We seek the biaxial strain in the (0001) plane at which the mean nearest-neighbour distance of LaCuO2 (R-3m) reaches 1.986 Å within 0.001 Å, using calculations with rev-vdW-DF2 in CP2K 2026.2. The accessible settings are limited to -2.4, -1.2, 0, +1.2 and +2.4 %.

A first run at 0 % gives 1.984 Å. As stretching a crystal usually moves its atoms apart and the result so far is too low, the search moves to +2.4 %, giving 1.989 Å.

A straight line through the last two runs reaches the target at about +1.0 %. The nearest available setting, +1.2 %, gives 1.986 Å. This is within tolerance of the target, and the search ends.